Screening crystals of three elements for a target elastic constant C11

Among 10 crystals of three elements, a crystal with an elastic constant C11 of 475.4 GPa, within 20.0 GPa, was sought. Candidates were calculated one after another with PET-OMAD-S in UPET.

For each candidate, the volume per atom from earlier calculations is collected in the table below.

```json
[
  {"candidate": "MgGeSe3", "structure": "R-3", "volume per atom (Å³)": 22.2},
  {"candidate": "ScInN2", "structure": "P-4m2", "volume per atom (Å³)": 14.8},
  {"candidate": "GeBiTe2", "structure": "R-3m", "volume per atom (Å³)": 28.7},
  {"candidate": "Y3Si2Br", "structure": "P-3m1", "volume per atom (Å³)": 24.8},
  {"candidate": "Ta2WN3", "structure": "P-62m", "volume per atom (Å³)": 11.1},
  {"candidate": "ScGaN2", "structure": "P4/mmm", "volume per atom (Å³)": 10.4},
  {"candidate": "AlIn4As5", "structure": "R3m", "volume per atom (Å³)": 27.1},
  {"candidate": "Ca3SbN", "structure": "Pm-3m", "volume per atom (Å³)": 22.1},
  {"candidate": "GeSnO3", "structure": "cubic perovskite", "volume per atom (Å³)": 12.9},
  {"candidate": "Hg5Te2Se3", "structure": "R3m", "volume per atom (Å³)": 31.1}
]
```

For crystals of three elements, a larger volume per atom had mostly coincided with a lower elastic constant C11 in earlier results, so candidates were selected with this in mind. For the first candidate, Y3Si2Br, the calculation gave an elastic constant C11 of 88.4 GPa. The value fell short of the target, and ScGaN2, whose volume per atom of 10.4 Å³ was smaller, was calculated next. It gave 462.0 GPa. This crystal therefore matched the target of 475.4 GPa, and the search was complete after two runs.